For Y2ScGaN4 (R-3m), the strain along [1-100] under uniaxial stress is to be found at which the minimum direct gap equals 1.293 eV within 0.008 eV. To this end, a series of calculations is performed in VASP with PBEsol. Runs were possible at -4.5, -3, -1.5 and 0 % only, and the discussion below is confined to these settings.

The first calculation, at 0 %, gives 1.338 eV. The value obtained at the extreme setting used first is too high. This leaves only the settings on one side to be examined, beginning with −3 %, for which the calculation gives 1.243 eV. A straight line through the last two results reaches the target at about −1.4 %. The nearest available setting is −1.5 %, which gives 1.289 eV. This is sufficiently close to the target value of 1.293 eV, and the search ends here.

The runs described above are collected in the table below, in the order in which they were carried out.

| strain (%) | minimum direct gap (eV) |
|---|---|
| 0 | 1.338 |
| −3 | 1.243 |
| −1.5 | 1.289 |